### A hunt through crystals of two elements for a given density

Among 10 crystals of two elements, we seek one whose density is 1.792 g/cm³, within 0.400 g/cm³. Calculations with PBEsol in VASP check the candidates one at a time.

We already know the mean atomic mass of all candidates. Here it is.

| candidate | mean atomic mass (u) |
|---|---|
| Pd4B (Pmm2) | 87.3 |
| PdRh (R-3m) | 104.7 |
| LiH (Cmcm) | 4.0 |
| LuAg3 (Fm-3m) | 124.6 |
| Co2Si (P6_3/mmc) | 48.7 |
| PbTe2 (fluorite) | 154.1 |
| BaH2 (P6_3/mmc) | 46.4 |
| GaSn3 (I4/mmm) | 106.5 |
| CdO2 (Pa-3) | 48.1 |
| NiHg (CsCl type) | 129.6 |

The choice follows a trend seen in earlier results for crystals of two elements. In these crystals, the density mostly rises with the mean atomic mass. A higher mean atomic mass usually means a higher density.

Co2Si comes first. It gives 7.833 g/cm³. The result is above the target. We turn to a crystal with a lower mean atomic mass: LiH, at 4.0 u. Its result is 0.770 g/cm³. To bring the value up, we need a higher mean atomic mass. BaH2 has 46.4 u and gives 4.694 g/cm³. So the search comes up empty. The wanted mean atomic mass should sit between 4.0 u and 46.4 u. That follows from the results so far and from the rule that guided the search. But none of the remaining candidates lies in that range. The closest was LiH, with 0.770 g/cm³.